### K2SrNiN6O12 (Fm-3): adjusting pressure to reach a set volume per atom

At what pressure does K2SrNiN6O12 (Fm-3) have a volume per atom of 12.796 Å³, within 0.060 Å³? PBEsol runs in GPAW 26.7.0 are used to find out. At 0, 1.5, 3 and 4.5 GPa a run is possible, and at no other setting.

At 4.5 GPa, the first result is 11.644 Å³. Because pressure lowers the volume per atom, a value that is too low calls for a move toward 3 GPa. There the result is 11.957 Å³. From the last two runs, a linear estimate gives roughly -1.0 GPa. 0 GPa is the nearest setting on offer, and it yields 12.778 Å³. Here the search ends, since the result is within the tolerance.